Which of 14 films with (010) faces that contain selenium has an electron affinity of 3.67 eV, to within 0.04 eV? Candidates are calculated one after another with PBEsol in GPAW.

Previous calculations give the following values of the band gap for the candidates.

```
candidate         crystal structure                    film  band gap (eV)
BaSeO3(010)                  P2_1/m                   8.5 Å            3.5
Zn3SeS2(010)                   Imm2                   5.8 Å            1.9
GeSnTeSe(010)                   R3m                   4.2 Å            0.8
ZnCd3Se4(010)                    Cm                   4.2 Å            2.3
Bi2Se3(010)                    Pnma                   8.2 Å            1.2
MgZn3SeS3(010)                   Cm                   5.8 Å            2.7
HgPb3Te3Se(010)                Amm2                   6.1 Å            0.6
Pb3TeSe2(010)                P2_1/m                   8.8 Å            0.9
Zn2SeS(010)                      Cm                   9.7 Å            2.2
Pb2TeSe(010)                 Pmc2_1                  15.0 Å            0.2
AgAuSe2(010)                      –  8 Å, Ag at the surface            0.2
Bi3SbTe4Se2(010)                 Cm                   6.4 Å            0.3
Tl2BiSbSe4(010)                C2/m                   8.4 Å            1.0
MgCdSe2(010)                 Pmn2_1                   8.5 Å            2.1
```

Earlier results for films with (010) faces that contain selenium show that those with a larger band gap mostly have a smaller electron affinity. This trend guides the choice of the next candidate.

For the first candidate, BaSeO3(010), the calculation yields 2.47 eV. This lies below the target. With its smaller band gap of 1.2 eV, Bi2Se3(010) is calculated next and gives 4.28 eV. With the value too high, ZnCd3Se4(010) is chosen next for its larger band gap of 2.3 eV. The calculation returns 3.68 eV. With this result inside the tolerance, the crystal sought has been found after three runs.